A target band gap among crystals of four elements

The question is which of 11 crystals of four elements reaches a band gap of 2.67 eV, with a tolerance of 0.20 eV. PBE0@PBE calculations in GPAW 26.7.0 test one candidate at a time. The structures used here had earlier been relaxed with r2SCAN. Already available for each candidate is its mean atomic mass, as follows.

```
candidate  structure  mean atomic mass (u)
ZrSnPb2O6     P4/mmm                    72
RbCa4AsO3      P-6m2                    41
KLi2InF6       Fm-3m                    28
ZnGe2SnN4         Cm                    48
CaCd2C3N6       C2/m                    32
Zn2CdHgS4         Cm                    72
Rb2Y2S3O          Pm                    58
Ga5InAs5P         Cm                    72
SrZr2PbO6       Cmmm                    57
AlGaInAs3       Imm2                    73
SrZrAl2O6        R32                    33
```

Within crystals of four elements, mean atomic mass and band gap mostly move in opposite directions in earlier results, with a higher mean atomic mass giving a smaller band gap. This guides which candidate comes next.

1. First up is CaCd2C3N6, with a result of 4.59 eV.
2. Since the value is too high, ZnGe2SnN4 follows, with its higher mean atomic mass of 48 u. The result is 1.49 eV.
3. By a straight line through the last two results, the target lies at a mean atomic mass of roughly 42 u. Next is RbCa4AsO3 (41 u), with a result of 2.84 eV.

This crystal meets the target within the tolerance, which ends the search.